Finding the biaxial strain in its plane that gives BiSbTe3 (single layer) a set maximum zone-centre phonon frequency without LO shift

The task was to find the biaxial strain in its plane that brought the maximum zone-centre phonon frequency without LO shift of BiSbTe3 (single layer) to 167.9 cm⁻¹, within 1.0 cm⁻¹. Calculations were done with PBEsol in GPAW 26.7.0. The search was limited to the settings for which runs were possible, namely 0, +1.5, +3 and +4.5 %.

A first run at 0 % gave 170.4 cm⁻¹. With the first run at one end of the range and its value too high, the remaining settings all lay on one side. We ran +3 % next and obtained 157.2 cm⁻¹. With the target between the values at 0 % and +3 %, the next choice was +1.5 %. This gave 163.9 cm⁻¹. No available setting reached the target of 167.9 cm⁻¹ within the tolerance. It lay between the results for the neighbouring settings 0 % and +1.5 %, of which 0 % was closer at 170.4 cm⁻¹. Drawing a straight line between the two gave about +0.6 %.